Sought: a crystal, out of 10 crystals that contain tantalum, whose mean nearest-neighbour distance is within 0.02 Å of 2.59 Å. Method: SCAN. Program: GPAW 26.7.0. One candidate per run. Known mean atomic mass of the candidates:

```
candidate    structure  mean atomic mass (u)
TaC        zinc blende                    96
TaN          rock salt                    97
TaAs            I4_1md                   128
CaTaNO2         P4/mmm                    53
TaPtRu2        Heusler                   145
TaGe          P6_3/mmc                   127
Hf2TaCN2            Pm                    96
TaC          rock salt                    96
NaTaN2            R-3m                    58
TaRuGe           P-6m2                   118
```

Trend for crystals that contain tantalum from earlier results: higher mean atomic mass, mostly larger mean nearest-neighbour distance. The search follows this trend. The search begins with TaPtRu2, for which the calculated mean nearest-neighbour distance is 2.68 Å. Since the result exceeds the target, the search turns to TaAs, whose mean atomic mass is lower, at 128 u. Its result is 2.59 Å. This meets the target within the tolerance, and the search among the crystals ends here.